We are looking for a crystal among 15 crystals of three elements whose density is 5.0 g/cm³, to within 0.3 g/cm³. Each candidate is calculated with PET-OMat-S in UPET, one after the other.

To guide the choice, the table gives the mean atomic mass of every candidate, which we already have.

| candidate | mean atomic mass (u) |
|---|---|
| TaVNi4 (Pmmn) | 77.78 |
| FeCo2Cu (P4/mmm) | 59.31 |
| FeCoNi2 (P4/mmm) | 58.04 |
| MnIn4Cu (I422) | 96.29 |
| Al2In3P5 (I-4m2) | 55.33 |
| Li3BiO4 (I-42m) | 36.72 |
| V3Fe3Sn2 (P-6m2) | 69.72 |
| TiVGe2 (Immm) | 61.02 |
| GeSn2Pb (Pm) | 129.31 |
| VNiAg (Imm2) | 72.50 |
| NaLiTe (Pnma) | 52.51 |
| Al5Co3Cu4 (Cmm2) | 47.16 |
| GaInN2 (Cmmm) | 53.14 |
| HfCdN2 (I4_1/amd) | 79.73 |
| ZrHf5N6 (P-3m1) | 88.98 |

Earlier results for crystals of three elements show that those with a higher mean atomic mass mostly have a higher density. We use this to guide the choice of candidates.

The first candidate is Al5Co3Cu4, and its density comes out as 5.9 g/cm³.

That is too high, so the next candidate should have a lower mean atomic mass. We chose Li3BiO4, whose mean atomic mass is 36.72 u, and it gives 4.9 g/cm³.

This crystal meets the target within the tolerance, so no further candidates were needed after two runs.